The goal is a crystal with an ionisation energy of 6.853 eV, within 0.070 eV. The candidates are 9 single layers. We compute them one after another with r2SCAN in the unnamed plane-wave code. Before computing these properties, we relaxed each structure with PBEsol.

For each candidate, the band gap is known from previous calculations. These values are shown below.

<table>
<tr><th>candidate</th><th>band gap (eV)</th></tr>
<tr><td>MnNiCl4</td><td>1.574</td></tr>
<tr><td>MnPO3</td><td>2.434</td></tr>
<tr><td>CrIBr2</td><td>1.949</td></tr>
<tr><td>CoNiO4</td><td>0.212</td></tr>
<tr><td>NiPO3</td><td>2.287</td></tr>
<tr><td>MnFeBr4</td><td>0.000</td></tr>
<tr><td>CrI3</td><td>1.609</td></tr>
<tr><td>CrCoS2Br2</td><td>0.152</td></tr>
<tr><td>Mn2NiPtCl8</td><td>1.000</td></tr>
</table>

Earlier results for single layers show that a larger band gap mostly goes with a higher ionisation energy. This trend guides the choice of candidates.

Our first candidate, CoNiO4, yields 8.194 eV.

Since the value is above the target, we try MnFeBr4, with a smaller band gap of 0.000 eV. This gives 5.491 eV.

The last two results define a straight line. It meets the target at a band gap of roughly 0.107 eV. We take CrCoS2Br2 (0.152 eV), the nearest candidate left, and obtain 5.976 eV.

A total of three runs did not yield the wanted crystal. The search rule, together with these results, points to a band gap between 0.152 eV and 0.212 eV. None of the untried candidates has a band gap within these bounds. The result closest to the target was that of CrCoS2Br2, at 5.976 eV.